This search asks at which pressure BeSO4 (I-4) reaches a minimum direct gap of 8.08 eV, within 0.03 eV. VASP with PBE supplies the values. Only the settings 0, 4, 8, 12 and 16 GPa are available for a run, and the search stays within them.

We start at 0 GPa and obtain 7.02 eV. The search starts at the end of the available range, but the value there is too low. As a result, every remaining candidate lies on one side, and 8 GPa comes next. It yields 7.85 eV. A linear estimate from the last two runs puts the target near 10.2 GPa. We run the nearest available setting, 12 GPa, and obtain 8.10 eV. This lies within the tolerance, so the search stops after three runs.